Among 14 crystals of three elements, one is sought whose elastic constant C13 is 70 GPa, within 4 GPa. Each candidate is calculated in turn, using PET-OMAD-S in UPET. Earlier calculations give the mean nearest-neighbour distance for every candidate. They are listed below.

<table>
<tr><th>candidate</th><th>structure</th><th>mean nearest-neighbour distance (Å)</th></tr>
<tr><td>Cu2AgSn</td><td>P-6m2</td><td>2.53</td></tr>
<tr><td>Y3Si2Br</td><td>P-3m1</td><td>2.85</td></tr>
<tr><td>LiNi2P2</td><td>I4/mmm</td><td>2.32</td></tr>
<tr><td>CuSbS2</td><td>R-3m</td><td>2.57</td></tr>
<tr><td>Ta3Nb3Al2</td><td>R32</td><td>2.65</td></tr>
<tr><td>Pb4CCl4</td><td>I4/mmm</td><td>2.79</td></tr>
<tr><td>GaIn2P3</td><td>I-4m2</td><td>2.46</td></tr>
<tr><td>Ti2Nb4C3</td><td>P-3m1</td><td>2.15</td></tr>
<tr><td>ZrMo3N4</td><td>P-3m1</td><td>2.17</td></tr>
<tr><td>AlAgSe2</td><td>I-42d</td><td>2.46</td></tr>
<tr><td>Mg2TeS</td><td>P3m1</td><td>2.53</td></tr>
<tr><td>Nb2Ge3C5</td><td>R3m</td><td>2.01</td></tr>
<tr><td>CaGe2Sn</td><td>P4/mmm</td><td>3.09</td></tr>
<tr><td>LaCdGe</td><td>P6_3mc</td><td>2.82</td></tr>
</table>

Earlier work on crystals of three elements gives a rule. A larger mean nearest-neighbour distance mostly means a lower elastic constant C13. The search follows this rule.

First, Pb4CCl4 is calculated. The result is 41 GPa. Since this is too low, CuSbS2 is chosen next. Its mean nearest-neighbour distance, 2.57 Å, is smaller. It gives 71 GPa. The value is close enough to 70 GPa. This crystal is therefore the answer.